Si3Ge3N8 (P-6): the density as a function of the share of Si replaced by Sn

The aim is to find the share of Si replaced by Sn at which Si3Ge3N8 (P-6) has a density of 4.26 g/cm³, to within 0.06 g/cm³. Each run uses PBE in the unnamed plane-wave code. Only the settings 0, 33.3, 66.7 and 100 % can be computed.

The search begins at 100 %, which gives 5.53 g/cm³. A value too high at the extreme setting leaves settings on one side only. Of these, 33.3 % comes next. Its result is 4.72 g/cm³.

The value moved toward the target without reaching it, so the search continues to 0 %. There the result is 4.23 g/cm³. With the target at 4.26 g/cm³, the result falls within the tolerance. The search therefore stops. Interpolation between the runs gives about 2.0 % for a value of exactly 4.26 g/cm³.

The table gives every run in order of execution.

```
share replaced (%)  density (g/cm³)
100                            5.53
33.3                           4.72
0                              4.23
```